# Searching among crystals that contain sulfur for a chosen longitudinal speed of sound

Here we search among 12 crystals that contain sulfur for a crystal with a longitudinal speed of sound of 7.0 km/s, give or take 0.1 km/s. Each candidate is calculated separately with PET-MAD-S 1.6 in UPET 0.3.1.

The following table lists the candidates together with their mean atomic mass, which is already known.

| candidate | structure | mean atomic mass (u) |
|---|---|---|
| Cd5Hg3SeS7 | P3m1 | 91.7 |
| Zn4TeSe2S | P3m1 | 72.4 |
| TiZnCu2Se2S2 | Fmm2 | 57.8 |
| Cu2GeSe2S | Imm2 | 65.0 |
| ZnHg2TeS2 | Imm2 | 109.7 |
| Cu2HgSiSe3S | Cm | 78.1 |
| Ba2Se3S | P1 | 90.6 |
| ZnHgTeS | R3m | 106.4 |
| In2CuSbS2 | I-4m2 | 79.8 |
| CaAl4PbS8 | P422 | 43.7 |
| Cd6Te3Se2S | C2/m | 103.9 |
| ZrTi7S8 | P-6m2 | 42.7 |

A helpful pattern comes from earlier results for crystals that contain sulfur: when the mean atomic mass is higher, the longitudinal speed of sound is mostly lower. We use this to decide where to look.

For ZnHg2TeS2, the first candidate, the result is 3.3 km/s. Since the result is too low, the next candidate should have a lower mean atomic mass. ZrTi7S8, at 42.7 u, gives 7.0 km/s. Since this result falls within the tolerance, we have found the crystal that matches 7.0 km/s, after two runs.